### Volume per atom of Ta2NbN3 (Cm) as a function of biaxial strain in the (001) plane

Calculations with MACE 0.3.16 at the MACE-MPA-0 level are used to find the biaxial strain in the (001) plane at which Ta2NbN3 (Cm) has a volume per atom of 10.739 Å³ ± 0.010 Å³. Runs exist for -2.4, -1.6, -0.8 and 0 % only. Other settings are not covered.

A first calculation at 0 % gives 10.906 Å³.

-1.6 % is chosen next. The value so far is too high, and stretching a crystal usually gives it more volume. The run with -1.6 % gives 10.739 Å³. That lies within the tolerance, so no further runs are made.